Among 9 films that contain bismuth, we look for one with a band gap of 0.36 eV within 0.02 eV. PBEsol calculations in the unnamed code handle one candidate after the other.

Each candidate already has a mean nearest-neighbour distance from earlier calculations. The table collects these values.

| candidate | crystal structure | film | mean nearest-neighbour distance (Å) |
|---|---|---|---|
| NiBi(11-20) | NiAs type | 4.1 Å | 2.5507 |
| HfZnBi(110) | P4/mmm | 9.1 Å | 2.7213 |
| SrBiSbO6(11-20) | P312 | 5.4 Å | 2.0007 |
| Cd2Ge2BiAs3(110) | – | 8 Å, Bi at the surface | 2.5030 |
| Sc2BiP(11-20) | P6_3/mmc | 3.8 Å | 2.6188 |
| MgBi2O6(100) | P4_2/mnm | 9.7 Å | 2.0572 |
| InTlBi2(100) | Pmma | 9.7 Å | 3.2237 |
| Cu3Sn2Bi(10-10) | – | 11 Å, Bi at the surface | 2.5631 |
| Ti10Ta5Bi3As2(110) | – | 12 Å, As at the surface | 2.7612 |

In earlier results, films that contain bismuth whose mean nearest-neighbour distance is larger mostly show a band gap that is smaller. The choice of candidates relies on this. The search begins with Ti10Ta5Bi3As2(110), which gives 0.00 eV. To raise the value, the next candidate is Cd2Ge2BiAs3(110), with a smaller mean nearest-neighbour distance of 2.5030 Å. It gives 0.33 eV. Since the value is too low, we move to a smaller mean nearest-neighbour distance and calculate MgBi2O6(100) (2.0572 Å), which yields 0.59 eV. After three runs, the search stops with no crystal found. The results and the search rule place the mean nearest-neighbour distance of the wanted crystal between 2.0572 Å and 2.5030 Å. No untried candidate lies in this interval. The nearest value comes from Cd2Ge2BiAs3(110), with 0.33 eV.